# A search for a given formation energy among crystals of space group R3m

Using MACE 0.3.16 with MACE-MPA-0, candidates from 12 crystals of space group R3m are calculated one by one until the formation energy matches -0.78 eV/atom within 0.08 eV/atom. Before starting, look at the volume per atom of the candidates, which earlier calculations provide:

| candidate | volume per atom (Å³) |
|---|---|
| Zn3CdO4 | 13.461 |
| LiNbO3 | 13.056 |
| ZnGaAuO4 | 12.294 |
| GaAgO2 | 12.191 |
| InCuTe2 | 31.166 |
| SiSn2C | 21.144 |
| Ga2GeTe | 26.977 |
| LuSc3AlN5 | 11.267 |
| Zn5Te4S | 27.970 |
| In2CS | 21.286 |
| Si8SnC | 19.791 |
| Y2Pt2SbP | 22.443 |

To pick the next candidate, we use a trend seen in earlier results for crystals of space group R3m: a larger volume per atom mostly comes with a higher formation energy.

The first candidate is In2CS, with a formation energy of 0.29 eV/atom. Since the result is too high, we pick a crystal with a smaller volume per atom, namely LiNbO3 (13.056 Å³), and get -2.56 eV/atom. A straight line through the last two results puts the target at a volume per atom of about 18.196 Å³. Among the candidates left, Si8SnC comes nearest (19.791 Å³), and it gives 0.25 eV/atom. The result is too high, so the search moves to a smaller volume per atom. For Zn3CdO4, with 13.461 Å³, the value is -1.43 eV/atom. No untried candidate has a volume per atom between 13.461 Å³ and 19.791 Å³, which is where the results so far and the search rule place the wanted crystal. With that, the search is over after four runs. The nearest value came from Zn3CdO4: -1.43 eV/atom.